This workflow looks for the pressure that brings the lattice parameter b of Si5SnC6 (C2) to 4.37 Å, with a tolerance of 0.01 Å. The calculations use PET-OMat-S in UPET. No run can be made at settings other than 0, 5, 10, 15 and 20 GPa.

The search starts at 0 GPa, where the result is 4.49 Å. So far the value is too high. It is known that pressure usually shortens the lattice parameters, and this points to 5 GPa as the next setting. The run there returns 4.45 Å. The last two results define a straight line that reaches the target at about 15.0 GPa. Since the closest setting available is 15 GPa, the next run uses it and gives 4.39 Å. A straight line through the last two runs reaches the target at about 18.3 GPa. The nearest available setting is 20 GPa, which gives 4.36 Å. This result is within the tolerance, so the search ends here.